At which biaxial strain in the (010) plane does the strain normal to the plane of Co2MoB4 (Immm) come to 1.25 %, within 0.20 %? Calculations with PBEsol, run in GPAW 26.7.0, are used to answer this. The available settings are limited to -3, -1.5, +1.5 and +3 %.

The first run is made at +1.5 %. Result: -1.08 %. So far the result is too low. It is known that a crystal that is stretched in a plane usually gets thinner across it. The next setting was therefore -3 %, which gave 2.23 %. A straight line through the two latest results meets the target at about -1.7 %. The setting -1.5 % is taken as nearest and gives 1.11 %. This result lies within the tolerance, so no further runs are needed. Total: three runs.